The question considered here is which biaxial strain in the (0001) plane gives ZnCdHgS3 (P3m1) a mean nearest-neighbour distance of 2.4248 Å, to within 0.0020 Å. It is answered with PET-MAD-S 1.6 calculations carried out in UPET. The set of settings at which calculations were possible is limited to -2, -1, 0, +1 and +2 %.

The starting point is 0 %, for which the calculation returns 2.4405 Å.

At this stage the result is too high. It is known that stretching a crystal usually moves its atoms apart, and the search therefore moves to -2 %. This setting gives 2.4240 Å. This value meets the target of 2.4248 Å within the tolerance, so no further runs are required.